### On the biaxial strain in the (001) plane needed for a given in-plane stress in GeSnSeS (P2_1/m)

Calculations with rev-vdW-DF2 in Quantum ESPRESSO are used to find at which biaxial strain in the (001) plane the in-plane stress of GeSnSeS (P2_1/m) comes to -2.047 GPa, within 0.200 GPa. Runs could be performed at -2, -1, +1 and +2 % and at no other settings.

At +1 %, the first run yields 0.858 GPa. Here the value was too high, and more stretching needs more tensile stress. The next setting chosen on that basis was -1 %, giving -0.961 GPa. A straight line through the last two runs reaches the target at about -2.2 %. The nearest available setting is -2 %, which gives -2.094 GPa. The result falls within the tolerance, which concluded the search.